Search over biaxial strain in the (110) plane for a specified density of Ti2NbAl10W3 (P4mm)

The aim is to find the biaxial strain in the (110) plane that brings the density of Ti2NbAl10W3 (P4mm) to 7.032 g/cm³, within a tolerance of 0.020 g/cm³. The calculations are carried out with PET-OMAD-S in UPET. No settings other than -1.5, 0, +1.5 and +3 % could be computed in this series.

Starting at 0 %, the calculation yielded 6.877 g/cm³.

Given that stretching a crystal usually lowers its density, a value that is too low indicates on which side the next setting should lie. Accordingly, −1.5 % was chosen and gave 7.042 g/cm³.

This result falls within the accepted tolerance around the target of 7.032 g/cm³. No further setting was tested.